Maximum gap near the Fermi level across lithium-doped crystals: searching for a target value

Out of 15 lithium-doped crystals, the goal is one with a maximum gap near the Fermi level of 0.483 eV, within 0.100 eV. Candidates are calculated one after another with r2SCAN+rVV10 in the unnamed code. For each candidate, the change in volume per atom is known from earlier work. The table lists them.

| candidate | crystal structure | defect | change in volume (%) |
|---|---|---|---|
| InCuSe2 | I-42d | Li-doped, cell of 40 atoms | -1.321 |
| SiC | P3m1 | Li-doped, cell of 70 atoms | 0.672 |
| CuSiO3 | Pmma | Li-doped, cell of 40 atoms | -1.289 |
| SnS2 | Fd-3m | Li-doped, cell of 24 atoms | -1.354 |
| ZnAlGaO4 | Imma | Li-doped, cell of 28 atoms | -0.604 |
| SnSb2Te2Se2 | R3m | Li-doped, cell of 28 atoms | -2.095 |
| AlN | zinc blende | Li-doped, cell of 54 atoms | 0.626 |
| S | P3_221 | Li-doped, cell of 27 atoms | -0.936 |
| Bi2SeO2 | I4/mmm | Li-doped, cell of 25 atoms | -0.363 |
| GaSb | zinc blende | Li-doped, cell of 32 atoms | -0.446 |
| GeO2 | rutile | Li-doped, cell of 24 atoms | 1.319 |
| Sb2Te3 | R-3m | Li-doped, cell of 35 atoms | -1.874 |
| GaN | zinc blende | Li-doped, cell of 32 atoms | 0.345 |
| Mg3ZnO4 | Pm-3m | Li-doped, cell of 64 atoms | -0.671 |
| Mg3Zn2CdO6 | P31m | Li-doped, cell of 36 atoms | -0.980 |

A rule of thumb from earlier work on lithium-doped crystals: where the change in volume per atom is larger, the maximum gap near the Fermi level is mostly larger. This guides the choice here.

1. First up is Li-doped AlN, with a maximum gap near the Fermi level of 3.122 eV.
2. Too high. A smaller change in volume per atom should help, so Li-doped SnS2 is next, with a change in volume per atom of -1.354 %, and it gives 1.154 eV.
3. A straight line through the last two results puts the target at a change in volume per atom of about -2.029 %. Of the remaining candidates, Li-doped SnSb2Te2Se2 comes nearest (-2.095 %), and it gives 0.239 eV.
4. The linear estimate through the last two runs is a change in volume per atom near -1.897 %. The best match left is Li-doped Sb2Te3, with -1.874 %, giving 0.516 eV.

So this crystal is the one, found after four runs.